**Setting the share of Sb replaced by Bi to get the target volume per atom for Sb (bcc)**

To see where the volume per atom of Sb (bcc) comes to 30.64 Å³ within 0.20 Å³, I varied the share of Sb replaced by Bi and calculated each case with PET-OMat-S in UPET. I can't choose the setting freely. The runs can be done at 0, 25, 50 and 75 % and at no other values.

My first run, at 0 %, gave 27.27 Å³. The value from my first run was too low, and that run had used the last setting available in that direction. That left one side only, so I tried 25 % and got 28.51 Å³. The last two runs, joined by a straight line, point to about 68 %. I went with 75 %, the closest I could do, which gave 30.78 Å³. Close enough to the target, so I stopped here.